Among 15 crystals that contain gallium, I looked for one with an effective electron mass of 0.54 mₑ to within 0.03 mₑ. The calculations were done with LDA in VASP, one candidate at a time. The table below lists the minimum direct gap for each candidate, taken from earlier calculations.

| candidate | structure | minimum direct gap (eV) |
|---|---|---|
| AlGa2In2As5 | Cm | 0.33 |
| GaNO4 | P3_121 | 4.36 |
| La2AlGaO6 | C2/m | 3.98 |
| Ga2InN3 | P-3m1 | 0.53 |
| ScGa2InO6 | R3 | 3.21 |
| Ga5As4P | I-4 | 0.78 |
| Lu2GaInO6 | P-3m1 | 1.58 |
| ZnAlGaSe4 | I-4 | 1.88 |
| GaAl3As4 | Cm | 1.02 |
| La2ScGaO6 | P4/mmm | 2.81 |
| ZnGa2SiO6 | I4/m | 1.15 |
| Ga4Sb2AsP | I-4 | 0.56 |
| Al5GaN6 | P4/mmm | 3.36 |
| AlGa3O6 | R-3 | 3.84 |
| TaGaO4 | C2 | 3.37 |

Among crystals that contain gallium, a larger minimum direct gap has mostly gone with a larger effective electron mass in earlier results. That helped decide which candidate to try.

First came ZnAlGaSe4. Its effective electron mass came out at 0.15 mₑ. The result lies below the target. The next candidate was GaNO4, with a larger minimum direct gap of 4.36 eV, and it gave 0.53 mₑ. Since that is close enough to 0.54 mₑ, this crystal is the one the search was meant to find, and the search ends after two runs.